For CaS (rock salt), the biaxial strain in the (111) plane is varied until the mean nearest-neighbour distance is 2.873 Å within 0.002 Å. Each run is a PET-OMat-S calculation in UPET 0.3.1. Calculations are available at -1.2, 0, +1.2 and +2.4 % and at no other settings.

First run at 0 % gives 2.858 Å. Stretching a crystal usually moves its atoms apart. With the current value too low, that points to +1.2 %, which gives 2.874 Å. Target reached within the tolerance after two runs, so no further runs are needed. Interpolated between runs, the point of exactly 2.873 Å lies near +1.13 %.